Setting pressure so that HgSiO3 (C2/m) has the wanted lattice parameter a

Search over pressure for HgSiO3 (C2/m): the lattice parameter a should come to 14.0924 Å within 0.0400 Å. Calculations: PBE, SIESTA. Calculations can be done at 0, 2, 4 and 6 GPa only.

At 0 GPa the calculation gives 14.4990 Å.

The last result is too high, and pressure usually shortens the lattice parameters. The next run therefore uses 2 GPa and gives 14.0975 Å. That lies close enough to the target of 14.0924 Å, and the search stops here after two runs.